Calculations with PET-OMAD-S in UPET 0.3.1 are used to answer one question: at which biaxial strain in the (0001) plane does Hf3NbN4 (R-3m) reach a density of 13.098 g/cm³, within 0.020 g/cm³? The available settings are limited to -3, -2, -1 and 0 %. Other settings cannot be computed.

The search begins at 0 %, and this run gives 12.739 g/cm³. Here the result is too low. Since stretching a crystal usually lowers its density, we can tell where to look rather than guess. The next run uses −1 %, and it yields 12.880 g/cm³. The last two runs define a straight line. It meets the target at about −2.5 %, so we take the nearest setting, −3 %. The result is 13.106 g/cm³. We are now within the tolerance, and the search is complete.

For reference, all of these runs are collected in the table that follows. They appear in the order in which they were carried out.

```
strain (%)  density (g/cm³)
0                    12.739
−1                   12.880
−3                   13.106
```